For InN (wurtzite), the thickness of a film with (11-20) faces is sought that gives a mean nearest-neighbour distance of 2.095 Å, with a tolerance of 0.001 Å. All runs use PET-MAD-S 1.6 in UPET 0.3.1. The available settings are limited to 5.3, 7.1, 8.8 and 10.6 Å, and each run uses one of these.

Run 1, at 5.3 Å, gives 2.086 Å.

Since the result at the extreme setting was already too low, the search continues on the one remaining side with 7.1 Å, which gives 2.095 Å.

The value is within the tolerance, which ends the search after two runs.